This search looks for the biaxial strain in the (001) plane at which the strain normal to the plane of ZrHfTi2O8 (Pmmm) comes to −0.33 %, within 0.08 %. Each run uses PET-OMat-S in UPET. Only the values -2, -1, +1 and +2 % can be sampled in the calculations.

The starting point is −2 %. It gives 0.78 %. The value so far is too high. We know that a crystal that is stretched in a plane usually gets thinner across it. The next run therefore used −1 %. It gave 0.39 %. From a straight line through the last two points, the target lies at about +0.8 %. The run at +1 % gives −0.38 %. The result is within the tolerance, so the search stops. In total we made three runs.